Among 12 crystals of space group Cm, we look for one with a minimum direct gap of 3.5 eV, to within 0.1 eV. Each candidate is calculated in turn, with MS2 in GPAW. Before these calculations, the crystal structures were relaxed with a different method, PBEsol. Each candidate's mean atomic mass is known in advance, and the table lists it.

| candidate | mean atomic mass (u) |
|---|---|
| AlSbN2 | 44 |
| Zn2SeS | 60 |
| AlGa2As3 | 65 |
| Zn3Sn2Te4Se | 102 |
| Zn4Te3S | 85 |
| AlGa2P3 | 43 |
| Ga2SiGeO7 | 32 |
| Al4SbAs3 | 57 |
| GaIn3As2P2 | 78 |
| Sc2SiGeO7 | 28 |
| Cd10TeSe8S | 96 |
| Sn2Pb3Te4Se | 145 |

We can use a trend from earlier results. For crystals of space group Cm, the minimum direct gap is mostly smaller where the mean atomic mass is higher.

First up is Cd10TeSe8S, with a minimum direct gap of 0.7 eV. The value is too low. Going to a lower mean atomic mass, the next candidate is Sc2SiGeO7 at 28 u, giving 5.2 eV. A straight line through the last two results puts the target at a mean atomic mass of about 54 u. Of those left, Al4SbAs3 comes nearest (57 u), and it gives 1.5 eV. Drawing a straight line through the two latest results, we expect the target near a mean atomic mass of 41 u. We take AlGa2P3 (43 u) and get 2.2 eV. Since the result is below the target, we pick Ga2SiGeO7, with a lower mean atomic mass of 32 u. Result: 3.1 eV. Let's close this search. Our rule and the runs so far tell us the right crystal should sit between 28 u and 32 u in mean atomic mass. There is no remaining candidate in that interval. Of everything we computed, Ga2SiGeO7 came closest, with 3.1 eV.